This section determines the biaxial strain in the (0001) plane for which the band gap of MgCdGeSnO6 (R3) is 1.973 eV within 0.030 eV. All runs use r2SCAN in VASP. Runs are available at -3, -1.5, 0, +1.5 and +3 % and at no intermediate or further settings.

The first run, at 0 %, gives 2.287 eV. The first value exceeds the target. To find which way to go, +1.5 % is tried next, which gives 2.137 eV. A straight line through the last two runs reaches the target at about +3.1 %. The nearest available setting is +3 %, which gives 1.956 eV. The result is within the tolerance, which ends the search. In total, three runs were needed.

The runs described above are listed in the following table in order of execution.

```
strain (%)	band gap (eV)
0	2.287
1.5	2.137
3	1.956
```